Determination of the biaxial strain in the plane normal to [001] at which Lu (hcp) attains a target volume per atom

The biaxial strain in the plane normal to [001] at which the volume per atom of Lu (hcp) reaches 30.13 Å³, within 0.09 Å³, was sought by calculations at the PBE level with the unnamed code. Runs are available at -3, -2.5, -2, -1.5, -1, -0.5, 0, +0.5, +1, +2, +2.5 and +3 % only.

The first run, at 0 %, gave 29.18 Å³. So far the result is too low. It is known that stretching a crystal usually gives it more volume. Accordingly, +3 % is chosen as the next setting, and 30.55 Å³ is obtained.

A linear estimate from the two most recent runs gives about +2.08 %. Since +2 % is the nearest available setting, it was used. The result was 30.09 Å³. The tolerance is met, and the search is concluded with three runs in total.